Which of 11 crystals that contain carbon has a formation energy of -0.93 eV/atom, within 0.05 eV/atom? The formation energy is calculated with PET-MAD-S 1.6 in UPET 0.3.1, one candidate at a time. Earlier calculations give the volume per atom of each candidate, listed below.

```
candidate   structure  volume per atom (Å³)
Si8GeSnC10         P1                11.024
Si4Ge5C           R3m                19.544
Si5GePbC5          Cm                13.051
GePbC2           P3m1                15.109
Ti2Ta3C5         C2/m                10.749
Pb4CI4         I4/mmm                31.968
Ti4VC2N3          R3m                 9.597
HfWCN          P4/mmm                11.013
Si4Ge3C         P-43m                17.976
WSiC2          P6_3mc                11.394
HfTiC            Cmmm                14.562
```

Within crystals that contain carbon, earlier data show that crystals with a larger volume per atom mostly also have a higher formation energy. This is used to direct the search.

Starting with Si8GeSnC10, the result is -0.13 eV/atom.

The result exceeds the target, so the search turns to a smaller volume per atom. With Ti4VC2N3, whose volume per atom is 9.597 Å³, the value is -1.50 eV/atom.

From a straight line through the last two points, a volume per atom of about 10.191 Å³ is expected to meet the target. Ti2Ta3C5 comes closest at 10.749 Å³ and gives -0.91 eV/atom.

This crystal is the one sought, and the search ends here.